This entry tracks a search for the share of Mo replaced by Ta that brings the lattice parameter a of ReMo3 (P4/mmm) to 4.418 Å, within 0.001 Å, using PBEsol calculations in VASP. Bear in mind that we can only look at 0, 4.17, 8.33 and 16.67 %, since those are the settings for which runs can be done here.

The search begins at 16.67 %, which gives 4.435 Å. The first run sat at one end of the available settings and its value came out too high. That leaves only the settings on one side, so the next run uses 8.33 %, which gives 4.423 Å. A straight-line estimate through the last two runs lands at about 4.9 %. Since 4.17 % is the nearest available setting, that was run next, giving 4.418 Å. The run at 4.17 % gives 4.418 Å, which lies within tolerance of the target, so the search stops after three runs.